Among 11 crystals of space group Pm-3m, we calculate the density of one candidate at a time with vdW-DF-cx in SIESTA, looking for one within 0.2 g/cm³ of 4.8 g/cm³. Here is the known mean atomic mass for each candidate:

\begin{tabular}{lr}
\hline
candidate & mean atomic mass (u) \\
\hline
Ca3MgF8 & 25 \\
Bi & 209 \\
Cr3GaO & 48 \\
Sr3PbO & 97 \\
Ca3BiN & 69 \\
Ca3PbO & 69 \\
MgSc3C & 34 \\
Ba3PbO & 127 \\
Ca3TlN & 68 \\
Li4HI3 & 51 \\
MgZn3O4 & 36 \\
\hline
\end{tabular}

For crystals of space group Pm-3m, earlier results show that mean atomic mass and density tend to rise together: a higher mean atomic mass mostly means a higher density. We use this to pick the next candidate.

Bi goes first, and its density comes out at 10.2 g/cm³. The result is above the target, so we turn to a crystal with a lower mean atomic mass, namely Ca3BiN (69 u), which gives 5.0 g/cm³. This crystal fits the target of 4.8 g/cm³, and the search ends here.